### Among films with (001) faces that contain nitrogen, a crystal with a given density of states near the Fermi level

Here 8 films with (001) faces that contain nitrogen are searched for a density of states near the Fermi level of 0.476 states/eV per atom, within 0.008 states/eV per atom, with one candidate at a time calculated by PBE in the unnamed plane-wave code.

For each candidate, earlier calculations give the mean nearest-neighbour distance shown in the table.

<table>
<tr><th>candidate</th><th>crystal structure</th><th>film</th><th>mean nearest-neighbour distance (Å)</th></tr>
<tr><td>HfVN2(001)</td><td>Pmmn</td><td>10.2 Å</td><td>2.1259</td></tr>
<tr><td>TiN(001)</td><td>rock salt</td><td>8.5 Å</td><td>2.0429</td></tr>
<tr><td>Hf2TiCN2(001)</td><td>I4/mmm</td><td>6.9 Å</td><td>2.1843</td></tr>
<tr><td>Ti6CN5(001)</td><td>Cmmm</td><td>19.2 Å</td><td>2.0951</td></tr>
<tr><td>HfN(001)</td><td>rock salt</td><td>4.5 Å</td><td>2.2361</td></tr>
<tr><td>ZrHfN2(001)</td><td>Pmmn</td><td>16.5 Å</td><td>2.2594</td></tr>
<tr><td>Ti2N(001)</td><td>rutile</td><td>4.6 Å</td><td>1.9652</td></tr>
<tr><td>HfTiN2(001)</td><td>Pmmn</td><td>18.7 Å</td><td>2.1570</td></tr>
</table>

Earlier results for films with (001) faces that contain nitrogen show that those with a larger mean nearest-neighbour distance mostly have a lower density of states near the Fermi level, which guides the choice among these candidates. For ZrHfN2(001), the first candidate, the result is 0.338 states/eV per atom. Too low a result calls for a smaller mean nearest-neighbour distance, and Hf2TiCN2(001), with 2.1843 Å, gives 0.313 states/eV per atom. Here the rule of thumb fails: Hf2TiCN2(001) moved the result away from the target, and the mean nearest-neighbour distance is clearly not all that counts. The search proceeds. Since the result is too low, the next candidate has a smaller mean nearest-neighbour distance. This is HfVN2(001), at 2.1259 Å, and it gives 0.529 states/eV per atom. On a straight line through the two latest results, the target lies near a mean nearest-neighbour distance of 2.1402 Å. Among the remaining candidates, HfTiN2(001) (2.1570 Å) is closest and yields 0.470 states/eV per atom. The crystal thus meets the target within the tolerance, and the search ended.